## Search over strain along [100] under uniaxial stress for a target minimum direct gap of Nb2O5 (Cmmm)

The minimum direct gap of Nb2O5 (Cmmm) should reach 2.131 eV within 0.008 eV. The strain along [100] under uniaxial stress is varied to find the point. Method: revPBE, program: VASP. The input structures had been relaxed with PBE first. The choice is limited to -2.4, -1.2, 0, +1.2 and +2.4 %. Runs at other settings are not possible.

At 0 %, the first calculation gives 2.050 eV. This is too low. One run does not show which way to go, so a second run is made at −2.4 %. It gives 2.133 eV. The value is within the tolerance. The target was 2.131 eV. Runs made: two runs.